**Shear modulus of Rh (fcc) as a function of share of Rh replaced by Cu**

Target: a shear modulus of 141.3 GPa within 20.0 GPa for Rh (fcc). Variable: share of Rh replaced by Cu. Calculations: PET-OMAD-S, UPET. Runs can be made only at 0, 25, 50, 75 and 100 %.

The first run is at 75 % and gives 56.7 GPa.

Below the target, with no direction known from a single run. Run 2, at 100 %: 51.6 GPa.

Going the other way, to 50 %: 71.7 GPa.

Since the last step did not go far enough, the next run is further on, at 25 %. Result: 102.8 GPa.

The last step went the right way but not far enough, so 0 %, further on, is next. It gives 177.8 GPa.

The target 141.3 GPa falls between the results for 0 % and 25 %, which are adjacent settings. Both miss the tolerance. Closest: 0 %, at 177.8 GPa. A straight line between the two results crosses the target near 12 %.

Each run described above appears below, listed in the order it was made.

| share replaced (%) | shear modulus (GPa) |
|---|---|
| 75 | 56.7 |
| 100 | 51.6 |
| 50 | 71.7 |
| 25 | 102.8 |
| 0 | 177.8 |